Among 13 crystals of two elements, one with a band gap of 0.483 eV ± 0.040 eV is sought. Each candidate is calculated in turn, using PBE+D4 in CP2K.

Mean nearest-neighbour distance from earlier calculations, by candidate:

```
candidate    structure  mean nearest-neighbour distance (Å)
Mg3Sb2           P-3m1                                 2.90
CuCl       zinc blende                                 2.33
HgF2            rutile                                 2.16
CuSe          P4_2/mmc                                 2.41
HgO        zinc blende                                 2.29
As2Se3            C2/m                                 2.55
CdSe          wurtzite                                 2.66
ZnS        zinc blende                                 2.33
SiC               R-3m                                 1.75
CaGa5            F-43m                                 2.91
NaTl             Fd-3m                                 3.29
As2S3             C2/m                                 2.40
LiAg         CsCl type                                 2.71
```

Earlier results for crystals of two elements show that those with a larger mean nearest-neighbour distance mostly have a smaller band gap. This guides the choice of candidates.

ZnS is calculated first: 2.111 eV. Above target. NaTl, whose mean nearest-neighbour distance is larger at 3.29 Å, gives 0.000 eV. By a linear estimate from the last two results, the target lies at about 3.07 Å in mean nearest-neighbour distance. Next is CaGa5 (2.91 Å): 0.000 eV. That is too low. Next comes a crystal with a smaller mean nearest-neighbour distance: As2Se3, at 2.55 Å. It gives 0.459 eV. This is the crystal that was sought. The search ends.